Searching crystals that contain indium for a chosen minimum direct gap

Task: among 10 crystals that contain indium, find one whose minimum direct gap is 0.232 eV, within 0.030 eV. The minimum direct gap comes from PBE+rVV10L calculations in VASP, done one at a time. Relaxation of the structures was done earlier, using PBE+D3(BJ).

For each candidate, the mean atomic mass is already available:

```json
[
  {"candidate": "GaInSe2", "structure": "Cm", "mean atomic mass (u)": 85.62},
  {"candidate": "InS", "structure": "R3m", "mean atomic mass (u)": 73.44},
  {"candidate": "GaIn3Se3S", "structure": "P3m1", "mean atomic mass (u)": 85.39},
  {"candidate": "InTe", "structure": "R3m", "mean atomic mass (u)": 121.21},
  {"candidate": "In2SeS", "structure": "R3m", "mean atomic mass (u)": 85.17},
  {"candidate": "VInN2Cl2", "structure": "Cm", "mean atomic mass (u)": 44.11},
  {"candidate": "In8Se5S3", "structure": "P3m1", "mean atomic mass (u)": 88.10},
  {"candidate": "Ga3InSe4", "structure": "P3m1", "mean atomic mass (u)": 79.98},
  {"candidate": "InSe", "structure": "R3m", "mean atomic mass (u)": 96.90},
  {"candidate": "GaInS2", "structure": "P-6m2", "mean atomic mass (u)": 62.17}
]
```

Previous results for crystals that contain indium suggest a link: a higher mean atomic mass mostly comes with a smaller minimum direct gap. The choice of candidates follows this.

The first candidate is InSe. Its minimum direct gap comes out as 0.275 eV.

The result is above the target. A crystal with a higher mean atomic mass is next, InTe at 121.21 u, and it gives 0.212 eV.

This crystal meets the target, which ends the search after two runs.